### Crystals of four elements with a chosen elastic constant C13

Which of these 15 crystals of four elements has an elastic constant C13 of 27 GPa, within 3 GPa? Each candidate is calculated in turn, with r2SCAN in VASP.

Below is the volume per atom for each candidate, taken from earlier calculations.

```
candidate	volume per atom (Å³)
Ga2CuAgO4 (P-6m2)	11.50
AlIn3Sb3N (P3m1)	28.52
AlCdSbSe (R3m)	29.05
AlTlAsP (P3m1)	24.98
Ga2CdGeAs4 (I-42m)	24.01
Al3CuAs2Se2 (P-4m2)	22.23
GaAgHg2S4 (I-42m)	23.77
CdHg2Te2Se (P3m1)	33.49
Sc2Al4FeGe2 (I4/mmm)	16.94
KHfPBr2 (P-6m2)	30.89
YSc2GaN4 (R-3m)	11.72
Al3SbAsP (P3m1)	24.11
In3AuP2Te2 (P-4m2)	29.37
YSc2AlN4 (R-3m)	11.43
In2BAsP2 (P3m1)	21.83
```

Earlier data on crystals of four elements help here. Those with a larger volume per atom tend to have a lower elastic constant C13. So the volume per atom points to the next candidate.

For Sc2Al4FeGe2, the first candidate, the calculation gives 58 GPa. Too high. Next comes a crystal with a larger volume per atom, AlTlAsP (24.98 Å³). Result: 33 GPa. The last two results define a straight line. It meets the target near a volume per atom of 26.91 Å³. Closest left: AlIn3Sb3N, at 28.52 Å³, giving 34 GPa. The result for AlIn3Sb3N moved away from the target. This goes against the rule of thumb. So the volume per atom is not all that counts. The search goes on. Since the result is too high, the next candidate has a larger volume per atom. This is In3AuP2Te2, with 29.37 Å³. Its result: 48 GPa. In3AuP2Te2 breaks the rule of thumb. Its result lies further from the target. Other factors besides the volume per atom matter. The search continues. Since the result is too high, the next candidate has a larger volume per atom. This is CdHg2Te2Se, with 33.49 Å³. Its result: 29 GPa. This crystal matches the target 27 GPa. The search stops after five runs.